## Determination of the biaxial strain in the (110) plane at which HfNb2N3 (I4/mmm) attains a given volume per atom

At what biaxial strain in the (110) plane does the volume per atom of HfNb2N3 (I4/mmm) come to 11.146 Å³? A result within 0.010 Å³ is accepted, and each run is made with r2SCAN in the unnamed plane-wave code. Calculations can be carried out at the following settings only: 0, +0.5, +1 and +1.5 %.

A starting value of 11.233 Å³ is obtained at +0.5 %. It is known that stretching a crystal usually gives it more volume. With the current value too high, the setting is therefore moved to 0 %, and 11.144 Å³ is obtained. This is within the tolerance, and the search is ended.